An elastic constant C13 of 21.78 GPa is wanted, within 4.00 GPa. The candidates are 10 crystals that contain oxygen. Each is calculated in turn, with PBEsol in VASP 6.6.1.

Earlier work provides formation energy for each candidate, as listed in the following table.

| candidate | structure | formation energy (eV/atom) |
|---|---|---|
| YAsO4 | I4_1/amd | -2.4773 |
| Rb2HgO2 | I4/mmm | -1.0813 |
| ZrPbSeO2 | P4/mmm | -1.8963 |
| AlAsO4 | P3_221 | -2.0325 |
| Tl3SbO3 | R3m | -0.8345 |
| ZnSiO3 | R-3 | -2.2797 |
| Li2TaSbO6 | R-3 | -2.2764 |
| Sr2MnFeO6 | P4/mmm | -2.2275 |
| Li8GeO6 | R-3 | -1.9459 |
| BaZrAl2O6 | P4/mmm | -2.9962 |

Earlier results are available for crystals that contain oxygen. They show that those with a higher formation energy mostly have a lower elastic constant C13, and the candidates are chosen accordingly. For Li8GeO6, taken first, an elastic constant C13 of 57.90 GPa is found. Too high a value is found. Next comes ZrPbSeO2, whose formation energy is higher, at -1.8963 eV/atom. The result is 27.43 GPa. The value is too high. The next candidate, Rb2HgO2, has a higher formation energy (-1.0813 eV/atom). For it, 21.01 GPa is obtained. With this crystal, the search is complete after three runs.